For Zr3HfO8 (R-3m), the pressure giving a density of 7.737 g/cm³, within 0.030 g/cm³, was sought. The runs used PBEsol in VASP. Runs were available for 0, 5, 10 and 20 GPa, and only for these.

The run at 5 GPa came first and yielded 7.596 g/cm³.
It is known that pressure raises the density. With the value too low, 10 GPa was chosen next and gave 7.728 g/cm³.
Since this met the target within the tolerance, the search was complete after two runs.